The pressure at which AlN (wurtzite) reaches a chosen lattice parameter a

For AlN (wurtzite), the aim was to find the pressure at which the lattice parameter a reaches 3.095 Å, to within 0.001 Å. The calculations were made with MACE-MPA-0+D3(BJ) in MACE. Only the settings 0, 1.5, 3, 4.5 and 6 GPa can be run, and no values in between.

A first run at 6 GPa gave a value of 3.089 Å.

It is known that pressure usually shortens the lattice parameters. As the value was too low, the next run used 4.5 GPa, and the result was 3.095 Å.

With this result the target is met within the tolerance, after two runs.